# Finding the biaxial strain in the (010) plane that gives Co2Ir (Immm) a chosen maximum atomic spin moment

The biaxial strain in the (010) plane is adjusted until the maximum atomic spin moment of Co2Ir (Immm) lies within 0.010 μB of 1.434 μB. Each run uses PBE as implemented in VASP 6.6.1. Only the settings 0, +1.5, +3 and +4.5 % are accessible in the calculations.

Starting at +4.5 %, the calculation returns 1.460 μB. The first run was made at an extreme setting. Its result was too high. This left only the settings on one side as candidates. The next choice was +1.5 %, which gave 1.316 μB. The runs at +1.5 % and +4.5 % enclose the target. The intermediate setting +3 % gives 1.392 μB. The target of 1.434 μB lies between the results for +3 % and +4.5 %. These two settings are neighbours among those available. Neither result lies within the tolerance. The closer of the two is +4.5 %, with 1.460 μB. A straight line between the two results reaches the target at about +3.9 %.